## Thickness of a film with (11-20) faces as a control on the surface energy of AlAs (wurtzite)

We ask at which thickness of a film with (11-20) faces the surface energy of AlAs (wurtzite) reaches 0.655 J/m², within 0.004 J/m², and answer this with calculations using PBEsol in GPAW. Runs are available at 4, 8.1, 12.1 and 16.2 Å and at no other settings.

The first run, at 12.1 Å, gives 0.737 J/m². We need a second point to find the direction, as the result is too high. At 8.1 Å, the calculation yields 0.728 J/m².

Still short of the target after a step in the right direction, the search proceeds to 4 Å and finds 0.656 J/m². This meets the target of 0.655 J/m² within the tolerance, so no further runs are needed.